There are 15 crystals of space group Cm to choose from. We want one with a transverse speed of sound of 2.634 km/s, give or take 0.200 km/s. We calculate one candidate at a time with r2SCAN in VASP. For each candidate, the volume per atom is already known from earlier calculations. The table shows these values.

```
candidate       volume per atom (Å³)
Ag2HgSiTe3S                     29.4
AlGa2InSb4                      30.5
Mg4TeS3                         25.0
Ga3AlN4                         11.2
Ga3InN4                         12.4
GaAgHg2SeS3                     24.6
Si2GeO6                          8.7
Al2GaCd3As3Se3                  25.4
Mg2TeS                          27.6
AlGa3Sb4                        29.0
In3SbAsP                        29.6
In2CdSnAs3P                     27.7
B3SbAsP                         14.3
GaAl3N4                         10.6
AlIn2AsP2                       24.6
```

I used a trend from earlier results for crystals of space group Cm. In these, a larger volume per atom mostly comes with a lower transverse speed of sound.

First we calculate In3SbAsP. It gives 2.289 km/s. This is too low. So we pick a crystal with a smaller volume per atom: Mg2TeS, with 27.6 Å³. It gives 2.266 km/s. For Mg2TeS, the result went the wrong way. The rule of thumb does not hold here. The volume per atom alone does not decide the result. The search goes on. Since the result is too low, we look for a smaller volume per atom. Mg4TeS3 has 25.0 Å³. Its result is 2.624 km/s. This is within the tolerance of the target. So this is the crystal we were looking for.